The question is at which strain along [010] under uniaxial stress the minimum direct gap of Si11Ge (Pmm2) reaches 1.279 eV, within 0.020 eV. We answer it with HSE06 calculations in VASP. The structures weren't relaxed again. They had been relaxed with PBEsol before. We can only run the calculation at a fixed set of settings, namely 0, +1, +2 and +3 %.

The first run, at +3 %, gives 0.853 eV. So the opening run was at the edge of the range, and it gave too low a value. There is no room to go further out, which means every remaining candidate is on one side. We take +2 % next and get 1.002 eV.

Using a straight line through the two latest runs, we'd expect the target at about +0.1 %. We run the nearest setting, 0 %, and get 1.288 eV. That is within the tolerance, so the search ends here, after three runs.